Calculations with r2SCAN in VASP 6.6.1 are used to determine the share of In replaced by Pb at which InPd3 (Cu3Au type) reaches a density of 12.505 g/cm³, allowing a deviation of 0.080 g/cm³. Calculations are available only at 0, 25, 50, 75 and 100 %, so the answer can be given only in terms of these settings.

The first setting tried is 25 %, which gives 11.649 g/cm³. The value lies below the target, but one run alone cannot show which way to go, and a second run at 75 % therefore follows. It gives 12.487 g/cm³. This falls within the tolerance around the target of 12.505 g/cm³, so the search closes after two runs.